### Finding the biaxial strain in the (10-10) plane that gives Ni3Sn2S2 (R-3m) its target volume per atom

We look for the biaxial strain in the (10-10) plane that gives Ni3Sn2S2 (R-3m) a volume per atom of 15.71 Å³, to within 0.02 Å³, using PBEsol in VASP. We can run the calculations only at -1, -0.5, 0, +0.5 and +1 %.

We start at -1 % and get 15.64 Å³. The value so far is too low. Since stretching a crystal usually gives it more volume, the next run moves to -0.5 %, which gives 15.72 Å³. That lies close enough to 15.71 Å³, and the search ends after two runs.